The candidates are 14 crystals that contain indium, and the target is a mean nearest-neighbour distance of 3.16 Å, within 0.04 Å. Calculations with PBEsol in VASP treat them one at a time.

Each candidate comes with a known mean atomic mass, listed here.

| candidate | mean atomic mass (u) |
|---|---|
| ScInSiGeO7 (P1) | 34 |
| In4Cu4SeS7 (Imm2) | 64 |
| LiIn2Sn (Heusler) | 89 |
| In4TeSeS2 (Fmm2) | 91 |
| Al2GaIn3Sb3As3 (Cm) | 88 |
| Al2Ga2In3As7 (R3m) | 76 |
| Rb2ScInF6 (Fm-3m) | 44 |
| Al5In3Sb2As2P4 (Cm) | 62 |
| In2AgAu4Sn (Pmm2) | 156 |
| Al2Ga2In2Sb5As (Pm) | 92 |
| In4PbI6 (Pbam) | 130 |
| In2O3 (P-42_1c) | 56 |
| Al2GaInSe2S4 (Pm) | 52 |
| Cs2InAgI6 (P4/mmm) | 125 |

Earlier results show a trend among crystals that contain indium: the mean atomic mass and the mean nearest-neighbour distance mostly rise together, so a higher mean atomic mass points to a larger mean nearest-neighbour distance. The candidates are chosen accordingly.

The first candidate is In4Cu4SeS7, with a mean nearest-neighbour distance of 2.34 Å.

A value that is too low calls for a higher mean atomic mass, so In4PbI6, whose mean atomic mass is 130 u, is calculated next, giving 3.25 Å.

Joining the last two points by a straight line gives about 123 u as the mean atomic mass for the target. Among those left, Cs2InAgI6 at 125 u is nearest, with a result of 3.13 Å.

The target of 3.16 Å is met by Cs2InAgI6, at 3.13 Å, after three runs.